Setting the volume per atom of Ta4WC5 (R-3m) through the choice of biaxial strain in the (0001) plane

We seek the biaxial strain in the (0001) plane at which the volume per atom of Ta4WC5 (R-3m) reaches 11.29 Å³ within 0.02 Å³, using calculations with PBE in VASP 6.6.1. Calculations are available only at -1.5, -0.75, 0, +0.75 and +1.5 %.

At 0 %, the first run yields 11.08 Å³. +0.75 % is chosen next because the value is too low and stretching a crystal usually gives it more volume. It gives 11.18 Å³. A straight line through the last two runs reaches the target at about +1.57 %. The nearest available setting, +1.5 %, gives 11.28 Å³. The target of 11.29 Å³ is thus met within tolerance, after three runs.

The runs described above are summarized in the following table, in order of execution.

```
strain (%)	volume per atom (Å³)
0	11.08
0.75	11.18
1.5	11.28
```